Screening crystals of four elements for a wanted minimum direct gap

Which of 12 crystals of four elements has a minimum direct gap of 3.55 eV, within 0.10 eV? The minimum direct gap is calculated with LAK in VASP 6.6.1, one candidate at a time. The crystal structures were relaxed beforehand with PBE. The table gives the known mean atomic mass for every candidate.

| candidate | structure | mean atomic mass (u) |
|---|---|---|
| AlGaCu2Se4 | I-4 | 67 |
| Li2NbBiO6 | Amm2 | 41 |
| Sr2HfTiO6 | Fm-3m | 50 |
| Na4SiCO6 | C2 | 19 |
| LiNbZnO4 | P4_322 | 33 |
| Al4SbAsP2 | Cm | 46 |
| Pb5Te3SeS | I4mm | 153 |
| ZrTiPb2O6 | Fm-3m | 65 |
| ScAl2InN4 | P2/m | 34 |
| AlBBi2O6 | P4/mmm | 55 |
| Al2GaInO6 | R3 | 33 |
| BaZrAl2O6 | R32 | 38 |

Among crystals of four elements, a higher mean atomic mass has mostly gone with a smaller minimum direct gap in earlier results, and the choice follows this.

1. First: Li2NbBiO6, giving 0.84 eV.
2. Too low, hence Na4SiCO6, with mean atomic mass 19 u, which is lower. It gives 3.50 eV.

This is the crystal sought. The search took two runs.